Among 9 crystals that contain lead, one with a maximum zone-centre phonon frequency without LO shift of 239.1 cm⁻¹, within 30.0 cm⁻¹, was searched for by calculating candidates one by one with MACE-MPA-0 in MACE. The bulk modulus of each candidate, known from earlier calculations, is listed in the following table.

<table>
<tr><th>candidate</th><th>bulk modulus (GPa)</th></tr>
<tr><td>Pb4SeS3 (Pm-3m)</td><td>48</td></tr>
<tr><td>PbSbAsO6 (P312)</td><td>99</td></tr>
<tr><td>SrZr2PbO6 (Cm)</td><td>125</td></tr>
<tr><td>NbAlPb2O6 (P4/mmm)</td><td>166</td></tr>
<tr><td>ZrTiPb2O6 (Pmm2)</td><td>64</td></tr>
<tr><td>MgPbS2 (R-3m)</td><td>60</td></tr>
<tr><td>SnPb3Te2Se2 (C2/m)</td><td>40</td></tr>
<tr><td>Sr2HfPbO6 (Fm-3m)</td><td>144</td></tr>
<tr><td>CdSi2PbO7 (C2)</td><td>118</td></tr>
</table>

The choice of the next candidate was based on earlier results for crystals that contain lead, in which a higher bulk modulus mostly accompanies a higher maximum zone-centre phonon frequency without LO shift.

We began with Sr2HfPbO6, whose maximum zone-centre phonon frequency without LO shift comes out as 775.2 cm⁻¹. With the value above the target, we turned to ZrTiPb2O6, whose bulk modulus is lower at 64 GPa, giving 738.6 cm⁻¹. Being too high, the value calls for a lower bulk modulus. For Pb4SeS3, with 48 GPa, the result is 100.3 cm⁻¹. From the last two results, a straight line meets the target at a bulk modulus of roughly 51 GPa. Among those left, MgPbS2 is nearest with 60 GPa, and its result is 258.9 cm⁻¹. Accordingly, this is the crystal being sought, found after four runs.